Goal: a minimum direct gap of 3.46 eV, within 0.10 eV, among 12 crystals of space group I-4. Candidates are run singly with PBE0@PBE in GPAW. Structural relaxation was done separately, with PBEsol, before these runs. Known mean atomic mass for all candidates is listed below.

| candidate | mean atomic mass (u) |
|---|---|
| InPS4 | 45.67 |
| Si4GeC5 | 24.50 |
| Cd4HgTe5 | 128.82 |
| SnPbS4 | 75.69 |
| AlBiO4 | 49.99 |
| Si4PbC5 | 37.96 |
| Al2GaBN4 | 23.82 |
| Si4SnC5 | 29.11 |
| CdGePbSe4 | 101.16 |
| Hf5SiN8 | 73.76 |
| GeCS4 | 35.48 |
| AlPO4 | 20.33 |

Earlier results for crystals of space group I-4 mostly pair a higher mean atomic mass with a smaller minimum direct gap. The next candidate is chosen on that basis.

Starting with GeCS4, the calculated minimum direct gap is 4.00 eV.

The value is too high. InPS4, whose mean atomic mass is higher at 45.67 u, gives 4.26 eV.

InPS4 shifted the value the wrong way. Mean atomic mass does not account for everything here. Hf5SiN8 follows, chosen for its higher mean atomic mass of 73.76 u. Result: 3.41 eV.

With this result inside the tolerance, this crystal is the answer. The search ends.